Matching a target static permittivity of KF (rock salt) through adjustment of the biaxial strain in the (111) plane

The question considered here is which biaxial strain in the (111) plane brings the static permittivity of KF (rock salt) to 7.2, to within 0.1. It is answered by calculations in Quantum ESPRESSO with PBE. Runs were possible at 0, +1.2, +2.4 and +3.6 % only, and the discussion below is confined to these settings.

As a starting point, the calculation at 0 % gives 6.3. An extreme setting was chosen for the first run, and the result falls short of the target. Consequently the search is confined to one side of the range. The next run, at +2.4 %, returns 6.9. Linear estimation from the two latest runs suggests a setting of about +3.6 %. The nearest available choice, +3.6 %, is calculated next and yields 7.2. This lies within the tolerance, and the search therefore ends after three runs.

For reference, the following table lists every run in the sequence in which it was performed.

| strain (%) | static relative permittivity |
|---|---|
| 0 | 6.3 |
| 2.4 | 6.9 |
| 3.6 | 7.2 |